Target: a lattice parameter c of 43.1586 Å for Cd2TeS (R3m), within 0.0200 Å. Variable: pressure. Method: optB88-vdW in VASP. Runs are available only at 0, 0.5, 1 and 1.5 GPa.

First run, at 0.5 GPa: 43.2874 Å.

The result so far is too high, and pressure usually shortens the lattice parameters. This points to 1.5 GPa, which gives 43.0100 Å.

From a straight line through the two latest results, the target is expected near 0.96 GPa. At 1 GPa, the nearest setting available, the result is 43.1485 Å.

The result lies within tolerance. Total: three runs.